Question: at which biaxial strain in the (0001) plane does the density of AlInBi2 (R3m) reach 6.629 g/cm³, within 0.010 g/cm³? We answer it with calculations using PBEsol in SIESTA. The available settings are -0.8, 0, +0.8 and +1.6 %. There are no runs at any other setting.

The first run is at +1.6 % and gives 6.422 g/cm³.

We know that stretching a crystal usually lowers its density. With the current value too low, that points to +0.8 %, and the run there gives 6.487 g/cm³.

A linear estimate from the last two runs gives about −0.95 %. The closest available setting is −0.8 %, and it gives 6.623 g/cm³.

This lies within the tolerance of the target, and the search is done.